I tried to determine the strain along [001] under uniaxial stress at which GaP (zinc blende) reaches a phonon-limited electron mobility at 300 K across the stress of 308.10 cm²/(V s), allowing a deviation of 2.00 cm²/(V s). All runs were done with r2SCAN in VASP. The mobility also draws on other calculations: HSE06 bands from VASP, and GGA electron–phonon couplings from Quantum ESPRESSO. I could only run the calculations at 0, +1.5, +3 and +4.5 %.

I started at 0 % and got 287.50 cm²/(V s).

I began with the extreme setting, but the value it gave was too low. All remaining settings lay on one side of it. With +1.5 % I obtained 300.01 cm²/(V s).

From a linear estimate based on the last two runs, the target should be at about +2.5 %. I ran the closest available setting, +3 %, and got 308.83 cm²/(V s).

That is close enough to the target of 308.10 cm²/(V s), and the search ended after three runs.